Among 14 crystals of four elements, one was sought whose mean nearest-neighbour distance came to 1.883 Å, to within 0.040 Å. The candidates were calculated one by one with PET-OMat-S+D3(BJ), using UPET 0.3.1.

The table below lists the mean atomic mass of the candidates, which was known before the search began.

| candidate | structure | mean atomic mass (u) |
|---|---|---|
| AlIn4Sb3As2 | Cm | 100.1 |
| In4SeC2S | I-4 | 74.3 |
| Y2Al3B3N8 | Pm | 25.2 |
| Ga2In2TeSe3 | P3m1 | 91.7 |
| ZrAg2WS4 | P3m1 | 77.4 |
| ZnHgNCl | P3m1 | 78.9 |
| LiVPO5 | Pnma | 21.1 |
| Zr2SiGeO8 | I-4 | 34.3 |
| Cd6TeSe2S3 | P31m | 88.0 |
| K3Cr2AgO8 | P-3m1 | 32.7 |
| Sc2Al2GaSb5 | Cc | 82.2 |
| AlInSeS | P3m1 | 63.2 |
| GaIn2BP4 | Pm | 54.3 |
| Li2TaNbO6 | I4mm | 38.4 |

In choosing among the candidates, use was made of earlier results for crystals of four elements: those with a higher mean atomic mass had mostly shown a larger mean nearest-neighbour distance.

Starting with GaIn2BP4, the calculation gave 2.215 Å.

As the value was above the target, K3Cr2AgO8 was calculated next, having a lower mean atomic mass, 32.7 u. It gave 1.928 Å.

A straight line through the last two results put the target at a mean atomic mass of about 29.3 u. Of the candidates left, Y2Al3B3N8 came nearest, at 25.2 u, and it gave 1.740 Å.

The search concluded after three runs without identifying the crystal. The interval from 25.2 u to 32.7 u was where its mean atomic mass should have fallen, as judged from the results and the rule that had directed the search. None of the untried candidates had a value in that range. The closest value recorded was 1.928 Å, belonging to K3Cr2AgO8.